The aim here is to find the share of Zn replaced by In that gives MgZn2O3 (Cm) a lattice parameter a of 11.96 Å, within 0.02 Å. All runs use PET-OMat-S, in UPET 0.3.1. Values can be obtained at 0, 8.33, 12.5 and 25 %, but not in between.

The search starts at 12.5 %. This gives 12.14 Å. This is too high. One run does not show which way to go. So a second run is made at 25 %. It gives 12.33 Å.

A straight line through the last two runs reaches the target at about 0.7 %. The nearest setting available is 0 %. It gives 11.95 Å. With this, the target is reached. Three runs were needed in total.